I looked for the pressure that brings the mean nearest-neighbour distance of AlBN2 (P-6m2) to 1.650 Å, within 0.001 Å, using PBE+D3(BJ) in Quantum ESPRESSO 7.5. Runs are limited to 0, 1.5, 3 and 4.5 GPa, and no other settings are available.

I started at 0 GPa and got 1.657 Å. The current value is too high, and pressure usually brings the atoms closer together. That makes 3 GPa the sensible next step. It gave 1.650 Å. Good enough, as it's inside the tolerance, and the search ends there.